# Adjusting pressure to reach a set lattice parameter c for ZrSnSe4 (Cmmm)

This report covers a search for the pressure that gives ZrSnSe4 (Cmmm) a lattice parameter c of 3.9665 Å within 0.0050 Å, based on rev-vdW-DF2 calculations in CP2K. Only 0, 1.5, 3, 4.5 and 6 GPa are available as settings for the runs.

Starting at 1.5 GPa, the result is 3.9928 Å. Status: the value is too high. It is known that pressure usually shortens the lattice parameters. Setting 4.5 GPa lies on the side this indicates, and its result is 3.9399 Å. The last two runs, joined by a straight line, point to roughly 3.0 GPa. Run at 3 GPa: 3.9653 Å. This is within tolerance of the target, and the search ends.